Debye temperature across a set of crystals of three elements

Among 11 crystals of three elements, a crystal with a Debye temperature within 20 K of 498 K is sought. Each candidate is calculated in turn with PBE, using the unnamed code. Values of the volume per atom for all candidates were available from earlier calculations and are collected below.

| candidate | structure | volume per atom (Å³) |
|---|---|---|
| HfPbO3 | P4/mbm | 14.28 |
| AlGa3Sb4 | P-4m2 | 30.01 |
| CdHg2Te3 | P3m1 | 36.63 |
| Ti2GeO6 | C2 | 18.25 |
| GaIn4Bi5 | I-4m2 | 38.88 |
| MgGa2O4 | Imma | 10.51 |
| Ag2CS3 | Cmc2_1 | 20.43 |
| Sc3InN4 | R-3m | 11.87 |
| ScGa2N3 | P6_3mc | 12.71 |
| Na3SI | Pm-3m | 30.18 |
| Eu2TeS | P4/mmm | 30.37 |

Earlier results for crystals of three elements show that those with a larger volume per atom mostly have a lower Debye temperature. This trend guides the choice of candidates.

For the first candidate, AlGa3Sb4, the Debye temperature comes out as 252 K. Being below the target, this calls for a smaller volume per atom. Ti2GeO6, at 18.25 Å³, gives 296 K. The value is too low, so we turn to MgGa2O4, whose volume per atom is smaller at 10.51 Å³. Its result is 631 K. A straight line through the last two results puts the target at a volume per atom of about 13.58 Å³. Of the remaining candidates, HfPbO3 comes nearest (14.28 Å³) and gives 395 K. A linear estimate from the last two results places the target near a volume per atom of 12.63 Å³. The closest remaining candidate is ScGa2N3, at 12.71 Å³, with 532 K. After five runs, the search was closed without finding the sought crystal. The results indicate that a match requires volume per atom from 12.71 Å³ to 14.28 Å³. None of the candidates not yet computed lies within these bounds. The best result was 532 K, obtained for ScGa2N3.